At which shear strain between [11-20] and [1-100] does the mean nearest-neighbour distance of K2PtC2 (P-3m1) reach 2.0842 Å, within 0.0008 Å? This is answered by calculations with SCAN in VASP. We can perform runs at 0, +1.8, +3.6 and +5.4 %, but at no other settings.

Run 1 is made at +3.6 %. It gives 2.0893 Å. This is too high. One run does not show which way to move, so a second run is made at +1.8 %. It gives 2.0943 Å. The last two runs, joined by a straight line, point to roughly +5.4 %. The closest setting that can be used is +5.4 %, and it yields 2.0845 Å. This value satisfies the tolerance, so the protocol stops at this point.